### Setting the lattice parameter c of K2PtBr4 (P4/mmm) through the share of Br replaced by I

For K2PtBr4 (P4/mmm), we look for the share of Br replaced by I giving a lattice parameter c of 4.57 Å, accepting results within 0.01 Å. The calculations use MACE-MPA-0+D3(BJ) in MACE 0.3.16. Only the settings 0, 25, 50, 75 and 100 % are available for runs in this workflow.

A first calculation at 100 % returns 4.63 Å. The first run used a setting at the end of the available range, and its result was too high. Only settings on one side therefore remain, and the next to try is 50 %, which gives 4.57 Å. With this value inside the tolerance, the workflow finishes.